## Finding a match for a specified ionisation energy among films with (11-20) faces

The goal was to identify which of 14 films with (11-20) faces has an ionisation energy of 3.1 eV to within 0.1 eV. For this purpose, the ionisation energy was calculated with r2SCAN in the unnamed plane-wave code, one candidate after another. For each candidate, the band gap obtained in earlier calculations is given in the table below.

| candidate | crystal structure | film | band gap (eV) |
|---|---|---|---|
| InP(11-20) | wurtzite | 10.4 Å | 1.66 |
| Sr2Au2AsP(11-20) | P-6m2 | 4.4 Å | 0.93 |
| Sc2SeC(11-20) | R3m | 5.7 Å | 1.01 |
| Al4Sb3As(11-20) | R3m | 10.7 Å | 0.87 |
| Y3AlN4(11-20) | R-3m | 5.0 Å | 0.49 |
| ZnCdSe2(11-20) | R3m | 10.3 Å | 1.91 |
| Mg2Hg2SeS3(11-20) | R3m | 10.5 Å | 1.73 |
| Pb5Te2Se2S(11-20) | R3m | 8.8 Å | 1.41 |
| Al2PN(11-20) | P3m1 | 7.0 Å | 1.97 |
| BP(11-20) | wurtzite | 9.5 Å | 1.41 |
| AlP(11-20) | wurtzite | 9.7 Å | 2.29 |
| MgCd2O3(11-20) | P3m1 | 7.0 Å | 1.46 |
| CsCrS2(11-20) | R-3m | 5.5 Å | 0.44 |
| SiGe(11-20) | P3m1 | 6.0 Å, H-capped | 1.75 |

Since earlier results for films with (11-20) faces show that a higher ionisation energy is mostly found where the band gap is larger, the search was directed accordingly. The initial calculation, for Al2PN(11-20), gives 5.5 eV. The value exceeds the target, and we therefore selected Al4Sb3As(11-20), whose band gap of 0.87 eV is smaller. Its calculation gives 5.2 eV. This is above the target, so we turned to a crystal with a smaller band gap, namely CsCrS2(11-20) (0.44 eV), which gives 3.1 eV. This crystal is therefore the one sought, and the search ended after three runs.